The aim was a strain normal to the plane of 1.91 % for Zn2Fe3Ni5 (P4/mmm), within 0.20 %, by adjusting the biaxial strain in the (001) plane. All runs were PET-OMat-S calculations in UPET. The calculations can only be run at -1.5, -0.75, +0.75 and +1.5 %.

At +1.5 %, the starting point, the result was -1.86 %.

Because a crystal that is stretched in a plane usually gets thinner across it, a value that is too low tells you which side of the range to search. I therefore went to -0.75 % and got 0.92 %.

Fitting a straight line to the last two runs points to about -1.55 %. The run at -1.5 %, as close to that as the settings allow, gave 1.82 %.

So -1.5 % does the job, giving 1.82 % against the target of 1.91 %, and it took three runs.